# Matching a required quasiparticle mass enhancement within crystals of space group P4/mmm

The task is to find, among 12 crystals of space group P4/mmm, one whose quasiparticle mass enhancement is 1.03 within 0.02. The quasiparticle mass enhancement comes from PBEsol+DMFT calculations in w2dynamics, run for one candidate at a time. The crystal structures were relaxed with r2SCAN beforehand, and these calculations use those geometries. The calculations assume a paramagnet at 600 K. The table lists the maximum lasting d-shell moment for each candidate, as obtained in earlier calculations.

| candidate | max. lasting moment of a d shell (μB) |
|---|---|
| RhW | 0.03 |
| NbAl5Co4 | 0.20 |
| Pt2WMo | 0.13 |
| TaNbB2 | 0.04 |
| Ti2InW | 0.09 |
| Ti2TaBi | 0.14 |
| CoW | 0.16 |
| Ga2CoIr | 0.34 |
| Ca2Co2O5 | 1.98 |
| AlCo5Si4 | 0.28 |
| NiPt | 0.32 |
| VCu3 | 0.48 |

Among crystals of space group P4/mmm, a larger maximum lasting d-shell moment has mostly gone with a larger quasiparticle mass enhancement in earlier results, so the next candidate is chosen accordingly. First up is Pt2WMo. Its quasiparticle mass enhancement comes out at 1.06. That is too high, so the next pick has a smaller maximum lasting d-shell moment: Ti2InW, with 0.09 μB. It gives 1.12. This run on Ti2InW did not follow the expected trend, so the maximum lasting d-shell moment is not the only thing that counts. The search continues. To bring the value down, the next candidate has a smaller maximum lasting d-shell moment: TaNbB2 (0.04 μB). The result is 1.02. That is within the tolerance, so this crystal is the one being looked for.